For CdTe (zinc blende), we search for the thickness of a film with (110) faces that gives an electron affinity of 3.60 eV within 0.02 eV, using HSE06@PBE in GPAW. We take the crystal structures from relaxations carried out with PBE. A run is possible at 7, 9.3, 11.7 and 14 Å, and at no setting in between or beyond.

The search begins at 9.3 Å, which gives 3.73 eV. The result exceeds the target. To learn which way to move, we add a run at 7 Å and get 3.61 eV. With this result inside the tolerance, the search is complete.